Screening crystals that contain germanium by mean nearest-neighbour distance

This search goes through 13 crystals that contain germanium for a mean nearest-neighbour distance of 1.957 Å, within 0.040 Å. rVV10 calculations in the unnamed code treat one candidate at a time. For every candidate the mean atomic mass is known in advance:

```
candidate          mean atomic mass (u)
PdGeS3 (C2/m)                        55
HfTa2GeO8 (Pmm2)                     62
SnGeSiC (R3m)                        58
SnGeSiC (P3m1)                       58
MgGeSe2 (P-6m2)                      64
HgGe2Br6 (P-3m1)                     92
Cu3GeO4 (Cm)                         41
Ge6Sn2Te3Se5 (Pm)                    91
GeSn3 (P-4m2)                       107
GeSnSb4Te8 (C2/m)                   121
GeSbTe3 (R-3)                       115
GaGeBi3Te7 (P3m1)                   139
GeBi2Se4 (R3m)                      115
```

Earlier results for crystals that contain germanium show that those with a higher mean atomic mass mostly have a larger mean nearest-neighbour distance. This guides the choice of candidate.

For SnGeSiC (R3m), the first candidate, the mean nearest-neighbour distance comes out as 2.173 Å. The last result is too high. A lower mean atomic mass points to Cu3GeO4 (41 u), which gives 1.951 Å. This is the crystal that was looked for, so the search ends.